Crystals of three elements screened by transverse speed of sound

The aim was to find which of 14 crystals of three elements had a transverse speed of sound of 0.90 km/s, within 0.20 km/s. The transverse speed of sound was calculated for one candidate at a time with PET-MAD-S 1.6 in UPET. The mean nearest-neighbour distance of each candidate was known from earlier calculations and is listed below.

| candidate | structure | mean nearest-neighbour distance (Å) |
|---|---|---|
| GeSnPb2 | P3m1 | 2.80 |
| In2AuSb3 | P-3m1 | 2.90 |
| NbMoN2 | P-31m | 2.20 |
| Ga5InN6 | P4/mmm | 2.07 |
| B4PN3 | P-43m | 1.67 |
| Ca3AsF3 | Pm-3m | 2.68 |
| Si4GeSn3 | Pm | 2.48 |
| Nb6AlGa | P-4m2 | 2.66 |
| PaInRu2 | Heusler | 2.86 |
| Hf3CdN4 | Pm-3m | 2.28 |
| Sc2CuAg | P4mm | 2.80 |
| ScAlN2 | R-3m | 2.11 |
| YInN2 | P4/nmm | 2.28 |
| OsSbP | Pmn2_1 | 2.45 |

The choice of the next candidate was guided by earlier results for crystals of three elements: in these, a larger mean nearest-neighbour distance was mostly found together with a lower transverse speed of sound.

The search began with ScAlN2, whose transverse speed of sound came out as 6.36 km/s. The value exceeded the target, so the search moved to a larger mean nearest-neighbour distance, taking In2AuSb3 (2.90 Å). It gave 1.04 km/s. The search ended here, since this crystal was the one being looked for.